At which strain along the line at right angles to a shortest lattice vector under uniaxial stress does GaIn3Se4 (single layer) reach a band gap of 1.420 eV, within 0.020 eV? We settle this with PBE calculations done in SIESTA 5.4.2. The calculations can be done at 0, +1.2, +2.4 and +4.8 % and at no other settings.

At 0 %, the starting point, the result is 1.509 eV. The first run already used the setting at the end of the range, and its value came out too high. Only settings on one side remain, so the next run used +1.2 %, which gave 1.426 eV. That meets the target of 1.420 eV within the tolerance, which ends the search after two runs.